**Zn4SiGeSn2N8 (P1): adjusting biaxial strain in the (001) plane to obtain a required band gap**

This brief records a search for the biaxial strain in the (001) plane that brings the band gap of Zn4SiGeSn2N8 (P1) to 3.20 eV, to within 0.01 eV, using PBE0@PBE as implemented in GPAW. Prior to these calculations, all structures were relaxed using PBE. The runs were restricted to -3, -2, -1 and 0 %, and no other settings can be evaluated.

A first calculation is made at 0 %, with the result 3.04 eV. An extreme setting was used for the first run, and the resulting value fell short of the target. The remaining settings all lie on one side of it. Of these, -2 % came next and gave 3.20 eV. The target is thereby reached within the tolerance, which ends the search after a total of two runs.